Pressure as a control on the lattice parameter c of Al2GaAs3 (Cmcm)

The question here concerns Al2GaAs3 (Cmcm): for what pressure is its lattice parameter c equal to 5.552 Å, within 0.020 Å? I address it with PBE, as implemented in GPAW 26.7.0. Calculations are available only at the following settings: 0, 2, 4, 6 and 8 GPa.

The run at 0 GPa, with which I began, gives 5.747 Å. The search has so far produced a value that is too high. As pressure usually shortens the lattice parameters, the setting to try next is 2 GPa. Its result is 5.641 Å.

Drawing a straight line through the two most recent points, I expect the target at about 3.7 GPa. The nearest setting I can use is 4 GPa, giving 5.540 Å. That is close enough to 5.552 Å, and the search is complete.